### Screening point defects in crystals that contain tungsten by change in volume per atom

Using VASP 6.6.1 at the rev-vdW-DF2 level, we looked for a crystal among 10 point defects in crystals that contain tungsten whose change in volume per atom is 2.9 %, within 0.2 %, one calculation at a time. Previous calculations provide the distance to the site's neighbours for every candidate, listed below.

```
candidate  crystal structure                      defect  mean distance to neighbours (Å)
TaWTeSe3                P3m1  Ga-doped, cell of 24 atoms                             2.76
W2Te3Se                 P3m1                      25% Ta                             2.70
WSeS                   P-6m2  Cl-doped, cell of 24 atoms                             2.55
WAsI                      Pm                      25% Nb                             2.84
WMo3S8                  Imm2  Bi-doped, cell of 24 atoms                             2.63
W2Mo2Se7S               P3m1  Fe-doped, cell of 36 atoms                             2.45
WMoTe4                 P-6m2  Cl-doped, cell of 24 atoms                             2.49
TaWTeS3                 P3m1  Sb-doped, cell of 24 atoms                             2.65
TaWS4                  P-6m2  Br-doped, cell of 24 atoms                             2.67
NbWTe2Se2               P3m1                     16.7% V                             2.63
```

The choice is guided by earlier results for point defects in crystals that contain tungsten: in these, a larger distance to the site's neighbours usually comes with a larger change in volume per atom.

1. Starting with Cl-doped WSeS, we obtain 0.3 %.
2. That is too low, so next is a crystal with a larger distance to the site's neighbours: W2Te3Se with 25% Ta, at 2.70 Å. It gives 1.6 %.
3. Since the value falls short, we chose Ga-doped TaWTeSe3, with a larger distance to the site's neighbours of 2.76 Å, and obtained 2.8 %.

This crystal matches the target of 2.9 %, and the search stops.